Question: which of 15 crystals of space group P3m1 has a maximum zone-centre phonon frequency without LO shift of 264.6 cm⁻¹, within 20.0 cm⁻¹? The maximum zone-centre phonon frequency without LO shift is calculated for one candidate at a time, with PBEsol in the unnamed code. Candidates with their known mean atomic mass:

```
candidate	mean atomic mass (u)
AlGa2In3N6	50
AuPdSiSb	113
Zn2CdSe3	80
Mg2ZnCdTe4	92
Cd5HgTe6	127
Si3Ge2PbC2	58
Cd3Te2S	104
GaB2SbP2	46
GaAs2N3	44
Ti2CoNi2Si4	43
Al3SbAsP	51
TiMo2SiC4	39
CdGeCO	53
AgPt2Ru	150
Zn4SeS3	55
```

Earlier results for crystals of space group P3m1 show that those with a higher mean atomic mass mostly have a lower maximum zone-centre phonon frequency without LO shift. This guides the choice. First candidate: Ti2CoNi2Si4, with a maximum zone-centre phonon frequency without LO shift of 361.0 cm⁻¹. To bring the value down, Si3Ge2PbC2 is chosen (mean atomic mass 58 u, higher). Result: 714.6 cm⁻¹. For Si3Ge2PbC2 the value went the wrong way. The mean atomic mass alone does not decide the outcome. Since the value is too high, a crystal with a higher mean atomic mass is chosen next. This is Cd5HgTe6, with 127 u, and it gives 159.4 cm⁻¹. A straight line through the last two results puts the target at a mean atomic mass of about 114 u. Nearest among those left is AuPdSiSb (113 u), which gives 210.1 cm⁻¹. The result lies below the target. The next candidate therefore has a lower mean atomic mass: Cd3Te2S, at 104 u, which gives 261.6 cm⁻¹. That matches. Search done after five runs.